The search covers 8 crystals of space group Cmcm. Its aim is a density of states near the Fermi level of 0.136 states/eV per atom, within 0.010 states/eV per atom. Each step is one calculation with TPSS in VASP. The crystal structures had been relaxed beforehand with PBEsol. The mean atomic mass of each candidate is already known. The table lists it.

| candidate | mean atomic mass (u) |
|---|---|
| CoHSe2 | 54 |
| AlMoB | 45 |
| GeH4 | 15 |
| YAlPb | 108 |
| SnH4 | 25 |
| AlWB | 74 |
| CuAuTe | 129 |
| BaPb | 172 |

This search draws on earlier results for crystals of space group Cmcm. In those, the density of states near the Fermi level was mostly higher when the mean atomic mass was higher. The next candidate is chosen accordingly. For BaPb, the first candidate, the density of states near the Fermi level is 0.443 states/eV per atom. This is above the target. The next candidate should have a lower mean atomic mass. The choice is SnH4 (25 u), which gives 0.149 states/eV per atom. The linear estimate from the last two results is a mean atomic mass of roughly 19 u. GeH4, with 15 u, is the closest of those left, and its result is 0.135 states/eV per atom. The crystal matches the target within the tolerance. No further candidates are needed.